## Fermi velocity of Al2CuRh (P4/mmm) as a function of biaxial strain in the (001) plane

PBE calculations with CP2K locate the biaxial strain in the (001) plane giving Al2CuRh (P4/mmm) a Fermi velocity of 5.9 ×10⁵ m/s (tolerance 0.1 ×10⁵ m/s). Calculations are available only at -2, -1, 0, +1 and +2 %.

The run at 0 % returns 6.9 ×10⁵ m/s.

This is too high, and one run does not show the direction, so a second run follows at -1 %. It gives 7.2 ×10⁵ m/s.

The last step moved the wrong way. The next run, at +1 %, gives 6.4 ×10⁵ m/s.

The last two results, joined by a straight line, meet the target near +2.2 %. At +2 %, the closest available setting, the value is 5.9 ×10⁵ m/s.

This meets the target of 5.9 ×10⁵ m/s within tolerance, ending the search after four runs.

All runs described above are listed below in the order performed.

| strain (%) | mean Fermi velocity (×10⁵ m/s) |
|---|---|
| 0 | 6.9 |
| -1 | 7.2 |
| 1 | 6.4 |
| 2 | 5.9 |